Screening crystals that contain lithium for a target minimum direct gap

The task is to find which of 9 crystals that contain lithium has a minimum direct gap of 3.46 eV, within 0.10 eV. The minimum direct gap is calculated for one candidate at a time with PBE in GPAW. Before these calculations, all structures had been relaxed with PBE+D3(BJ).

Already known for every candidate is the mean atomic mass, listed here:

```
candidate	structure	mean atomic mass (u)
LiGaCl4	C2/m	36
LiP2HO6	R32	17
LiAs2HO6	R32	25
LiCuBr2	P-4m2	58
NaLiNb2Br12	Pc	73
LiH2N	P4_2/ncm	6
CaLi2ZrO4	P-3m1	26
LiGaH4O4	P2/m	14
LiBiO2	P4mm	62
```

Earlier results for crystals that contain lithium show that those with a higher mean atomic mass mostly have a smaller minimum direct gap. The search uses this to choose the next candidate.

The search starts with LiCuBr2, which gives 1.83 eV. Since the value is below the target, a crystal with a lower mean atomic mass is chosen next. This is CaLi2ZrO4, at 26 u, and it gives 0.45 eV. The result for CaLi2ZrO4 moved away from the target, against the rule of thumb, so mean atomic mass is not all that counts. The search continues. To raise the result, the search moves to a lower mean atomic mass, choosing LiH2N (6 u). Its result is 3.52 eV. This crystal meets the target of 3.46 eV, found after three runs.